**Effective electron mass of crystals that contain lead: search for a set value**

Of 12 crystals that contain lead, one with an effective electron mass of 0.308 mₑ, within 0.020 mₑ, is sought. Each candidate is calculated in turn with rev-vdW-DF2 in VASP.

Values of band gap from earlier calculations are as follows.

| candidate | band gap (eV) |
|---|---|
| TaPb2BiO6 (Pmm2) | 1.342 |
| ZnPbSe2 (R3m) | 0.683 |
| Sn3PbO4 (Cm) | 1.365 |
| SnPb3Br8 (P-6m2) | 2.335 |
| Ge3PbTe2SeS (Pm) | 0.308 |
| SnPbBr4 (C2/m) | 2.048 |
| CdPbCl4 (P2/m) | 3.239 |
| SnPbCl4 (P2/m) | 2.152 |
| SnPbI4 (P2/m) | 1.847 |
| SnPbO3 (P4mm) | 1.073 |
| SnPbBr4 (P2/m) | 1.927 |
| SnPbTeS (Pmn2_1) | 0.301 |

Trend for crystals that contain lead from earlier results: larger band gap, mostly larger effective electron mass. The candidates are chosen accordingly. For Ge3PbTe2SeS, the first candidate, the effective electron mass is 0.271 mₑ. Since the last result is too low, the next candidate has a larger band gap: ZnPbSe2, at 0.683 eV, giving 0.235 mₑ. With ZnPbSe2, the result moved away from the target. The rule of thumb fails here, so band gap is not the only factor. The search continues. Since the last result is too low, the next candidate has a larger band gap: SnPbO3, at 1.073 eV, giving 0.256 mₑ. Linear estimate from the last two results: band gap about 2.039 eV. Closest remaining candidate: SnPbBr4 (C2/m), at 2.048 eV. Result: 0.421 mₑ. A straight line through the last two results puts the target at a band gap of about 1.380 eV. Nearest among those left: Sn3PbO4 (1.365 eV), which gives 0.305 mₑ. This meets the target of 0.308 mₑ, so the search ends with this crystal.